We look for the pressure that brings the change in volume per atom of ZnSnO2 (P4mm) to -5.2 %, within 0.2 %, calculating each setting with PBE+D3(BJ) in SIESTA 5.4.2. Only the settings 0.5, 1, 1.5 and 2 GPa are available, so the search is limited to these values.

At 2 GPa, the first result is -5.9 %. The value from the first run, made at the extreme setting, is too low. With only one direction left, we take 1.5 GPa next. The result is -5.2 %. This meets the target of -5.2 % within the tolerance. The search is complete.